In this protocol the effective electron mass of 14 crystals that contain zirconium is calculated one crystal after the other with SCAN in VASP until one of them reaches 0.376 mₑ within 0.030 mₑ. As a preliminary step, the crystal structures had been relaxed with PBEsol, and these structures were then used unchanged.

Values of the band gap from earlier calculations are available for all candidates and are listed below.

```
candidate,structure,band gap (eV)
Sr2ZrHfO6,Pmm2,4.08
ZrSn2Pb3O9,Amm2,3.07
BaSrZr2O6,Amm2,3.84
Zr3Sn3N8,R-3m,0.42
Zr2HfTiPb4O12,Amm2,2.59
Sr2ZrPbO6,I4/m,2.68
ZrGeO4,P4/nbm,4.13
Zr2HfGeO8,Amm2,2.96
KYZr2O6,P4/mmm,3.26
Sr2ZrPbO6,Pmm2,1.30
SrZrAl2O6,R32,4.00
KZr2AlO6,P4/mmm,0.43
La2Zr2O7,Fd-3m,4.42
Sr2ZrSnO6,Pmm2,3.31
```

In earlier results for crystals that contain zirconium, those with a larger band gap have mostly shown a larger effective electron mass too, and the selection of candidates relies on this. We begin with La2Zr2O7, and the calculation gives 1.050 mₑ. To bring the value down toward the target, a crystal with a smaller band gap is chosen next: Sr2ZrPbO6 (Pmm2), at 1.30 eV, which gives 0.296 mₑ. The result is below the target, so we continue with Zr2HfTiPb4O12, a candidate with a larger band gap (2.59 eV), and obtain 0.320 mₑ. Since the result lies below the target, we turn to a crystal with a larger band gap, namely Sr2ZrPbO6 (I4/m) at 2.68 eV. It gives 0.389 mₑ. That agrees with the target of 0.376 mₑ closely enough, so this is the crystal in question, and the search stops.